# Search over biaxial strain in the (001) plane for a target density of Ga2O3 (C2/m)

Which biaxial strain in the (001) plane gives Ga2O3 (C2/m) a density of 6.09 g/cm³ within 0.01 g/cm³? Calculations with PET-MAD-S 1.6 in UPET 0.3.1 answer this. Runs are restricted to -3, -2, -1 and 0 %, with no intermediate settings possible.

We start at 0 % and obtain 5.92 g/cm³. The current value is too low. It is known that stretching a crystal usually lowers its density. Accordingly, −1 % comes next and yields 6.01 g/cm³. A straight line through the two latest results crosses the target at roughly −1.9 %. With −2 % as the nearest available setting, the run gives 6.09 g/cm³. With the result this close to 6.09 g/cm³, within the tolerance, no further runs are needed. The search took three runs.